The minimum direct gap of SrTiO3 (I4/mcm) was to be brought to 4.435 eV, within 0.004 eV, by choosing the shear strain between [110] and [001]. Each run used DD-RSH-CAM in VASP 6.6.1. The crystal structures had been relaxed with HSE06 before these calculations. Runs were possible only at 0, +1.2, +2.4 and +3.6 %.

At +3.6 %, the first run gave 4.351 eV.
Since the opening run sat at the edge of the available settings and came out too low, only one direction was left to search. +2.4 % followed and returned 4.386 eV.
A straight line through the last two runs reached the target at about +0.7 %. The nearest available setting, +1.2 %, gave 4.424 eV.
The result moved toward the target but fell short. A run further on, at 0 %, gave 4.436 eV.
That met the target of 4.435 eV within the tolerance, which closed the search.